We search among 13 crystals of three elements for one whose effective electron mass equals 1.82 mₑ to within 0.05 mₑ. Each candidate is calculated in turn, using r2SCAN in GPAW. From earlier calculations, we know the minimum direct gap of each candidate. The values are collected in the table below.

```
candidate	structure	minimum direct gap (eV)
MnCO3	R-3c	3.33
RbTlH2	P4/mmm	1.55
K2AgI3	P-3m1	3.09
Zn3HgTe4	P3m1	0.89
MgZn3O4	Cm	1.82
Ge7Te6Se	R3	0.87
Na3AlP2	Ibam	2.20
MgZrN2	P3m1	3.41
Sc2Si2O7	Fd-3m	4.37
CsCuO	I4/mmm	1.34
Na2HgO2	I4/mmm	2.16
Ca3SiO	Imma	0.35
NaGeI3	R3m	1.25
```

Since earlier results for crystals of three elements show that a larger minimum direct gap mostly goes with a larger effective electron mass, the minimum direct gap of each candidate serves as a guide in choosing which one to try.

For the first candidate, NaGeI3, the effective electron mass is found to be 0.28 mₑ.

That result is too low, so a crystal with a larger minimum direct gap comes next: Sc2Si2O7, whose minimum direct gap is 4.37 eV. It gives 1.84 mₑ.

This is within the tolerance around the target of 1.82 mₑ, so the crystal sought has been found.